Target: a longitudinal speed of sound of 4.762 km/s within 0.090 km/s, among 12 crystals that contain molybdenum. Each candidate was calculated individually with PET-OMAD-S using UPET.

For all candidates, the mean atomic mass is already known and is given in the following table.

\begin{tabular}{lrr}
\hline
candidate & structure & mean atomic mass (u) \\
\hline
NbWMo2 & F-43m & 117 \\
TaW6Mo & P2/m & 172 \\
MoSiGe & I4mm & 66 \\
TiNbMo2Si8 & Pm & 46 \\
HfMoC & P3m1 & 95 \\
TaNbMoP3 & P-6 & 77 \\
WMoC & I-4m2 & 97 \\
W3Mo5N8 & C2/m & 71 \\
Ti2VMoN2 & Imm2 & 45 \\
WMo2N3 & Cm & 70 \\
TiMoC & I-4m2 & 52 \\
Ti2MoN3 & I4/mmm & 39 \\
\hline
\end{tabular}

Among crystals that contain molybdenum, a higher mean atomic mass has mostly gone with a lower longitudinal speed of sound in earlier results, and the selection was made accordingly.

The first candidate is W3Mo5N8, with a longitudinal speed of sound of 7.237 km/s. Since the value exceeds the target, TaW6Mo was taken next because of its higher mean atomic mass of 172 u. The result is 4.805 km/s. With this result within the tolerance, the search is complete. It required two runs.